The goal is a maximum zone-centre phonon frequency without LO shift of 221.3 cm⁻¹, with a tolerance of 30.0 cm⁻¹. We go through 17 crystals that contain niobium one at a time and calculate the maximum zone-centre phonon frequency without LO shift with PBEsol in VASP.

We already know the mean atomic mass of each candidate. The values follow.

| candidate | structure | mean atomic mass (u) |
|---|---|---|
| HfNb | P2_1/m | 135.7 |
| BaLiTiNbO6 | F-43m | 38.1 |
| NbMo | R-3m | 94.4 |
| K2NbSbO6 | P4/mmm | 38.9 |
| Li2TaNbO6 | P4/mmm | 38.4 |
| CaLiNbPbO6 | F-43m | 44.3 |
| NbAl2Ru | I-4m2 | 62.0 |
| Ca2ScNbO6 | Pmm2 | 31.4 |
| TaNbAs4 | Cm | 95.6 |
| KBaZrNbO6 | F-43m | 45.7 |
| NbBiO4 | P2/c | 61.0 |
| Ba2NbAlO6 | Fm-3m | 49.1 |
| NbMoSi4 | P4/mmm | 50.2 |
| TaNbN2 | P-3m1 | 75.5 |
| NbGe2Sn | P-4m2 | 89.2 |
| NbCu3Te4 | I-42m | 99.2 |
| Nb4Ru2CN | P-3m1 | 75.0 |

The choice follows a trend in earlier results for crystals that contain niobium: where the mean atomic mass is higher, the maximum zone-centre phonon frequency without LO shift is mostly lower. For the first candidate, TaNbAs4, the calculation yields a maximum zone-centre phonon frequency without LO shift of 290.2 cm⁻¹. Since the value is too high, the next choice is NbCu3Te4, with a higher mean atomic mass of 99.2 u. The calculation returns 241.2 cm⁻¹. This crystal is the one the search looks for, so the search ends here.